### Finding the share of Nb replaced by Zr at which SrNbO3 (cubic perovskite) reaches a target volume per atom

Target: a volume per atom of 13.7 Å³ for SrNbO3 (cubic perovskite), within 0.1 Å³. Setting to vary: share of Nb replaced by Zr. Each value is calculated with SevenNet-l3i5 in SevenNet. The setting is limited to a fixed set. It can take 0, 33.3, 66.7 and 100 %, and nothing in between.

Starting at 100 % gives 14.8 Å³. The first run used the setting at one end of the range, and its value came out too high. Only settings on one side remain, so 66.7 % is next. It gives 14.4 Å³.

Draw a straight line through the last two points. It hits the target near 8 %. The next run is at 0 % and gives 13.7 Å³. The tolerance is met, and no further run is needed.

The table sums up the runs. The rows follow the order of calculation.

\begin{tabular}{lr}
\hline
share replaced (\%) & volume per atom (Å³) \\
\hline
100 & 14.8 \\
66.7 & 14.4 \\
0 & 13.7 \\
\hline
\end{tabular}